Out of 9 crystals of space group Imm2 that contain phosphorus, we wanted the one whose band gap is 0.435 eV, give or take 0.060 eV. Each candidate was calculated in turn with PBE, using ABINIT.

Before starting, we already had the mean atomic mass for all candidates, given in the following table.

| candidate | mean atomic mass (u) |
|---|---|
| AlGa4P5 | 46.1 |
| Ga2SbAsP2 | 66.3 |
| GaIn2AsP2 | 72.7 |
| Ga2InAsP2 | 65.2 |
| AlGaInP3 | 50.7 |
| Ga3AsP2 | 57.7 |
| NbVP2 | 51.4 |
| Ga3SbP2 | 65.5 |
| AlGa2AsP2 | 50.5 |

Among crystals of space group Imm2 that contain phosphorus, a higher mean atomic mass has mostly gone with a smaller band gap in earlier results. I used that to guide the choice.

For the first run I took GaIn2AsP2, and the result is 0.153 eV. Too low, so the next choice is a crystal whose mean atomic mass is lower. That is Ga3SbP2, at 65.5 u, and it comes out at 0.417 eV. That is close enough to 0.435 eV, so the search stops with this crystal.